## The density of Al8Sb3As3P2 (P3m1) as a function of the strain along [0001] under uniaxial stress

Using UPET with PET-MAD-S 1.6, we search for the strain along [0001] under uniaxial stress at which the density of Al8Sb3As3P2 (P3m1) equals 3.629 g/cm³ to within 0.005 g/cm³. Keep in mind that runs are possible at -2.4, -1.2, 0, +1.2 and +2.4 % and at no other settings.

We start with 0 % and obtain 3.654 g/cm³.

The result is too high. Physics helps with the next choice here: stretching a crystal usually lowers its density. Following this, we move to +2.4 %, which gives 3.602 g/cm³.

A linear estimate from the last two runs points to about +1.2 %. The nearest setting we can use is +1.2 %, and it gives 3.628 g/cm³.

This value is close enough to the target, so the search is finished.

To close, the runs are set out below in the sequence in which they were done.

\begin{tabular}{lr}
\hline
strain (\%) & density (g/cm³) \\
\hline
0 & 3.654 \\
2.4 & 3.602 \\
1.2 & 3.628 \\
\hline
\end{tabular}